I look for a band gap of 0.73 eV, within 0.05 eV, among 12 crystals that contain indium. Each candidate is calculated separately with revPBE in VASP 6.6.1.

Known mean atomic mass for all candidates:

```
candidate           mean atomic mass (u)
Ti3InC (Pm-3m)                     54.09
Y2GaInO6 (P-6m2)                   45.83
Ga4InP5 (I-4m2)                    54.86
InN (wurtzite)                     64.41
InBP2 (P3m1)                       46.89
ScInN2 (C2/m)                      46.95
InBN2 (P3m1)                       38.41
Ga4InN5 (I-4m2)                    46.37
Ba2NbInO6 (P4/mmm)                 57.84
Mn3InC (Pm-3m)                     58.33
Zr2InC (P6_3/mmc)                  77.32
YSc2InN4 (I4/mmm)                  43.71
```

Previous results for crystals that contain indium link mean atomic mass and band gap. Those with a higher mean atomic mass mostly have a smaller band gap, and I choose on that basis.

InBP2 comes first. It gives 0.00 eV. Below target. The next choice is InBN2, with a lower mean atomic mass of 38.41 u, giving 0.74 eV. So this is the one, and I stop here.